### Adjusting pressure to reach a target volume per atom in LaAlO3 (cubic perovskite)

Target for this series: a volume per atom of 10.554 Å³ for LaAlO3 (cubic perovskite), within 0.030 Å³, by adjusting the pressure. Calculations are done with PBE+D4+SOC in VASP. Calculations could be carried out only at the following settings: 0, 3, 6, 9 and 12 GPa.

The series began at 12 GPa, with a result of 10.275 Å³.

It is known that pressure lowers the volume per atom. As the present value is too low, the search moved to 6 GPa, which gave 10.537 Å³. The target is thus met within the tolerance, and the search concludes.